Problem: which of 10 crystals of space group Pmn2_1 that contain germanium has a Young's modulus of 81.7 GPa within 2.0 GPa? The Young's modulus is calculated one candidate at a time with SevenNet-l3i5 in SevenNet 0.13.0.

For each candidate, the volume per atom is available from earlier calculations. The values are these:

```
candidate  volume per atom (Å³)
NiIrGe2                    14.9
SiGe2                      22.5
PdPtSiGe                   16.1
Ir2SiGe                    15.0
Si2Ge3Sn                   24.2
PdPtGe2                    16.8
Ni2SiGe                    12.9
NiRuGe2                    14.5
NiIrSiGe                   14.2
Pd2SiGe                    15.9
```

In earlier results for crystals of space group Pmn2_1 that contain germanium, the Young's modulus mostly falls as the volume per atom rises: a larger volume per atom goes with a lower Young's modulus. The candidates are chosen accordingly.

1. NiIrGe2 is calculated first. Its Young's modulus is 107.2 GPa.
2. Since the value lies above the target, PdPtGe2 is chosen for its larger volume per atom of 16.8 Å³. It yields 69.5 GPa.
3. From a straight line through the two latest results, the volume per atom sought is about 16.2 Å³, so PdPtSiGe, whose volume per atom of 16.1 Å³ is nearest among those remaining, is calculated next. It gives 81.6 GPa.

This crystal is the one sought, and the search ends after three runs.